Goal: find the strain along [0001] under uniaxial stress at which TiTa2Co9 (P-3m1) has a density of 10.318 g/cm³, within 0.009 g/cm³. We use EAM calculations in LAMMPS 22 Jul 2025. The data set covers -1.2, 0, +1.2 and +2.4 % and no other settings.

The first run, at -1.2 %, gives 10.495 g/cm³. Because stretching a crystal usually lowers its density, a value that is too high calls for a move to 0 %. The run with 0 % gives 10.439 g/cm³. A linear estimate places the target at about +2.6 %. So the next run is at +2.4 %, which gives 10.316 g/cm³. The result is within the tolerance, so no further run is needed.